At what biaxial strain in the (001) plane does the strain normal to the plane of Fe3Pt (Cu3Au type) come to -4.26 % (within 0.40 %)? To find out, we ran MACE-MPA-0 calculations in MACE. The available settings are -2.4, -1.2, +1.2 and +2.4 %, and no others can be run.

The first result, at -2.4 %, is 3.36 %.
We know that a crystal that is stretched in a plane usually gets thinner across it. With the current value too high, that points toward -1.2 %, which comes out at 1.77 %.
A linear estimate based on the last two runs lands at about +3.4 %. The run at the nearest setting, +2.4 %, gives -4.38 %.
That lands within the tolerance, so we are done after three runs.